**Matching a target mean nearest-neighbour distance within crystals of space group P-4m2**

Which of 12 crystals of space group P-4m2 has a mean nearest-neighbour distance of 2.556 Å, within 0.030 Å? Mean nearest-neighbour distance is calculated one candidate at a time with TPSS in VASP 6.6.1. Mean atomic mass, already known, for each candidate:

| candidate | mean atomic mass (u) |
|---|---|
| GaInP2 | 62 |
| GaInN2 | 53 |
| GaInAs2 | 84 |
| Al2SbAs | 63 |
| SiGe3 | 61 |
| MgZnS2 | 38 |
| Mg4Te3Se | 70 |
| HfSnN2F2 | 61 |
| AlPN2 | 21 |
| GaInSb2 | 107 |
| ScInHgC2 | 77 |
| MgHgS2 | 72 |

For crystals of space group P-4m2, earlier results link a higher mean atomic mass mostly to a larger mean nearest-neighbour distance, which guides the next choice. SiGe3 first: 2.443 Å. The result is too low, so Mg4Te3Se follows, its mean atomic mass higher at 70 u. Result 2.739 Å. By a straight line through the last two points, the target lies near 64 u in mean atomic mass. Al2SbAs (63 u) is nearest and gives 2.549 Å. This crystal meets the target of 2.556 Å within tolerance. Search ends.